Search over pressure for MgSe (wurtzite): the basal-plane lattice thermal conductivity at 300 K should come to 10 W/(m K) within 1 W/(m K). Calculations: PET-OMat-S, UPET. Runs are limited to 0, 1.5, 3, 4.5 and 6 GPa.

First run at 6 GPa: 7 W/(m K). First run at an extreme setting: the value is too low. All remaining settings lie on one side of it. Next is 3 GPa, with a result of 13 W/(m K). A straight line through the last two runs reaches the target at about 4.5 GPa. Nearest available setting: 4.5 GPa, giving 10 W/(m K). That lies close enough to the target of 10 W/(m K), and the search stops here after three runs.